### The biaxial strain in the (100) plane at which HfTiAg (I4mm) reaches the strain normal to the plane I was after

My question here is simple: what biaxial strain in the (100) plane brings the strain normal to the plane of HfTiAg (I4mm) to -0.37 %, give or take 0.09 %? To find out, I ran PET-MAD-S 1.6 calculations in UPET 0.3.1. The settings available to me were limited to -1, -0.5, +0.5 and +1 %.

I started at -1 % and got 1.01 %.

So far the value was too high. It is well established that a crystal that is stretched in a plane usually gets thinner across it, so the next setting to try was -0.5 %, and it gave 0.54 %.

A straight line through the last two runs reaches the target at about +0.47 %. The nearest setting available is +0.5 %, and it gives -0.35 %.

This falls within the tolerance, and I stopped there.